Density of Ti5Co11 (P4mm) tuned by biaxial strain in the (100) plane

Aim of this series: the biaxial strain in the (100) plane giving Ti5Co11 (P4mm) a density of 7.748 g/cm³ within 0.007 g/cm³, found from runs with MEAM in LAMMPS. Runs were possible only at -0.8, 0, +0.8 and +1.6 %.

Run 1 was made at 0 % and gave 7.702 g/cm³. So far the result was too low. It is known that stretching a crystal usually lowers its density. On that basis −0.8 % was chosen next. It gave 7.750 g/cm³. The search ended here, since the result was inside the tolerance. Total: two runs.